Finding the biaxial strain in the (001) plane at which TeO2 (P4_12_12) reaches a target minimum direct gap

To find the biaxial strain in the (001) plane at which the minimum direct gap of TeO2 (P4_12_12) is 4.157 eV, within 0.007 eV, I ran a series of calculations with HSE06 in VASP. Bear in mind that the calculations can be set up at 0, +1, +2 and +3 % and at no other settings.

The first run, at 0 %, gave 4.209 eV. Because the run at the end of the range already gave too high a value, the remaining candidates all lay on one side of it. Of those, +2 % was next, and it gave 4.113 eV. On a straight line through the previous two points the target falls at about +1.1 %. Taking the nearest setting, +1 %, gave 4.160 eV. Since this lies within the tolerance, the search was complete after three runs.